A target bulk modulus among crystals that contain carbon

The goal is to find, among 10 crystals that contain carbon, one with a bulk modulus of 200.9 GPa to within 10.0 GPa. We compute the bulk modulus candidate by candidate, using PET-OMat-S in UPET.

Here is the volume per atom for every candidate, taken from earlier calculations:

```
candidate         volume per atom (Å³)
Hf2NbMoC4 (R3m)                   11.7
Mg3ZnC4N8 (C2)                    14.1
ZrMnC (I-4m2)                     13.9
Ta4Nb2CN2 (C2)                    13.8
TaVC2 (P3m1)                      12.6
Ti2VCN2 (P-3m1)                    9.5
Ta4WMoC2N4 (Cm)                   10.8
NbMo2CN2 (P-6m2)                  10.5
TaNbMoC3 (Imm2)                   11.1
SrCo2SeC (I4mm)                   15.5
```

Here is what guides the choice: among crystals that contain carbon, a larger volume per atom mostly goes with a lower bulk modulus, going by earlier results.

The first candidate is Ta4WMoC2N4, and it gives 348.5 GPa.

That is too high, so a crystal with a larger volume per atom comes next: ZrMnC, with a volume per atom of 13.9 Å³. It gives 133.8 GPa.

Drawing a straight line through these two points, the target falls near a volume per atom of 12.9 Å³. Closest among the remaining crystals is TaVC2 (12.6 Å³), which gives 197.1 GPa.

This is the crystal that meets 200.9 GPa, and we stop.